I look among 9 films that contain calcium for one with an electron affinity of 2.411 eV within 0.080 eV, calculating each candidate in turn with HSE06 in VASP 6.6.1. All structures come from an earlier relaxation with PBEsol.

The band gap of each candidate is known from earlier calculations and is listed below.

```
candidate	crystal structure	film	band gap (eV)
CaHF(110)	half-Heusler	11.5 Å	4.8
Ba6Sr5Ca4S15(100)	–	11 Å, Ca at the surface	2.6
SrCa2O3(001)	–	14 Å, Sr at the surface	2.8
Rb2CaH4(001)	–	15 Å, H at the surface	4.0
SrCaAl4Si4(11-20)	–	8 Å, Sr at the surface	0.7
Ca4Sb2Se(11-20)	P-6m2	12.4 Å	1.4
CaTiO3(001)	Pnma	10.7 Å	4.3
CaLiGaAs2(11-20)	P3m1	8.3 Å	1.3
Sr4Ca6S5F10(11-20)	–	10 Å, Sr at the surface	3.6
```

I chose candidates with this in mind: among films that contain calcium, earlier results show that the electron affinity is mostly smaller where the band gap is larger.

For Sr4Ca6S5F10(11-20), the first candidate, I get 1.054 eV. The last result falls short, so I turn to Ca4Sb2Se(11-20), whose band gap of 1.4 eV is smaller. This gives 2.465 eV. This is the crystal I was looking for.